Which of 16 crystals of space group R3m has a volume per atom of 14.5 Å³, within 0.8 Å³? We calculate the volume per atom for one candidate at a time, with PET-OMat-S+D3(BJ) in UPET 0.3.1.

The mean atomic mass is already known for every candidate. The table lists it.

| candidate | mean atomic mass (u) |
|---|---|
| Si3Ge6Sn5 | 79.5 |
| Li2Sc2TeSe3 | 58.5 |
| BiPTe2Se | 114.8 |
| BiSbTe2Se | 133.0 |
| LiGaS2 | 35.2 |
| Zn3Cd2S5 | 58.1 |
| Ga3In2As5 | 81.3 |
| K4CdAsP | 53.5 |
| BiAsTe2Se | 123.6 |
| AlBN2 | 16.5 |
| Al4GaSb5 | 78.6 |
| Cs4CdAsP | 107.1 |
| InSbTe2Se | 114.2 |
| Ga3B2P4N | 36.9 |
| YInSe2S | 78.7 |
| ZrHfNi2Sn2 | 104.1 |

Earlier results hold a useful hint for crystals of space group R3m. Those with a higher mean atomic mass tend to have a larger volume per atom. So the mean atomic mass guides the search.

1. We start with BiSbTe2Se. The result is 30.6 Å³.
2. This lies above the target. So we move to a lower mean atomic mass. Zn3Cd2S5 has 58.1 u and gives 21.6 Å³.
3. The result is too high. A crystal with a lower mean atomic mass should help. We choose Ga3B2P4N, at 36.9 u, and get 14.8 Å³.

The result is close enough to 14.5 Å³, and the search stops here.